Calculations at the PET-OMat-S level in UPET 0.3.1 are used here to find, one by one, which of 11 crystals of space group R3m has a maximum zone-centre phonon frequency without LO shift of 207.09 cm⁻¹, within 20.00 cm⁻¹. For all candidates the mean atomic mass is known in advance, as the table shows.

| candidate | mean atomic mass (u) |
|---|---|
| PbSnS3 | 84.42 |
| ZnAl4As4Se | 55.20 |
| Cd2Pb3SeS4 | 105.36 |
| Y2Pt2BiSb | 149.79 |
| In5Sb3N2 | 96.74 |
| CaHfPN | 65.89 |
| Si5Ge2C3 | 32.17 |
| Cd4HgSe4S | 99.82 |
| InAuSeS | 105.71 |
| Y3AlInN5 | 47.86 |
| Mg2TeSe | 63.80 |

For crystals of space group R3m, earlier results indicate that maximum zone-centre phonon frequency without LO shift mostly falls where mean atomic mass is higher. The search uses this to pick candidates.

The search begins with ZnAl4As4Se, which gives 379.87 cm⁻¹. Too high. Next is In5Sb3N2, whose mean atomic mass of 96.74 u is higher, with a result of 486.35 cm⁻¹. This moved away from the target. Clearly mean atomic mass is not the only factor, as In5Sb3N2 shows, and the search continues. Since the result is above the target, InAuSeS is chosen next for its higher mean atomic mass of 105.71 u. Its result is 202.14 cm⁻¹. The search is complete after three runs, since this crystal meets the target.